To find the biaxial strain in the (110) plane that brings the in-plane stress of V3Co (Pm-3n) to 6.517 GPa (within 0.700 GPa), I ran a series of HISS calculations with the unnamed code. You can't pick an arbitrary value here. Runs are possible only at -2, -1, +1 and +2 %.

A first calculation at +2 % comes out at 7.942 GPa. The value so far is too high. Since more stretching needs more tensile stress, the next setting to try is +1 %, and that gives 4.204 GPa. Between +1 % and +2 % the result passes through 6.517 GPa, yet both land outside the tolerance. There is no setting in between to try. Of the two, +2 % comes closer, giving 7.942 GPa. Interpolating linearly, the target would be reached at roughly +1.6 %.